Search among crystals that contain lithium for a set longitudinal speed of sound

Task: find which of 11 crystals that contain lithium has a longitudinal speed of sound of 5.90 km/s, within 0.10 km/s. The longitudinal speed of sound is calculated for one candidate at a time, with MACE-MPA-0 in MACE 0.3.16.

Earlier runs already give the volume per atom for all candidates. See the table.

| candidate | volume per atom (Å³) |
|---|---|
| Li3In (Fm-3m) | 18.780 |
| Li2BiSbO6 (P4/m) | 12.453 |
| Li2O (antifluorite) | 8.449 |
| LiNi8 (I4/mmm) | 10.973 |
| Li2ZrWO6 (R3) | 11.286 |
| Li2MgSnS4 (Pc) | 22.808 |
| NaLiTa2O6 (Cmmm) | 11.967 |
| BaLi9Co2 (P6/mmm) | 19.356 |
| Li5ZrAs2N (P4/mmm) | 15.150 |
| LiMg2Ag (Heusler) | 18.558 |
| LiGa3As2Se2 (P-4m2) | 23.811 |

Guide for the choice: among crystals that contain lithium, a larger volume per atom has mostly come with a lower longitudinal speed of sound in earlier results.

1. The first run is on NaLiTa2O6. It gives 6.46 km/s.
2. Too high. We choose Li5ZrAs2N, with a larger volume per atom of 15.150 Å³. It gives 5.80 km/s.

The target was 5.90 km/s. This crystal meets it, so the search stops.